Objective: find the pressure at which the change in volume per atom of HfTiO4 (Pmmn) reaches -5.54 % within 0.30 %. Each run is a PBE calculation in VASP. Runs are available only at the following settings: 5, 10, 15 and 20 GPa.

First run: setting 5 GPa, result -3.06 %. Run 1 was made at an extreme setting, and its result was too high. The search therefore continues on one side only, with 15 GPa. Result: -7.54 %. A straight line through the last two runs reaches the target at about 10.5 GPa. The nearest available setting is 10 GPa, which gives -5.48 %. This is within the tolerance, and the search ends.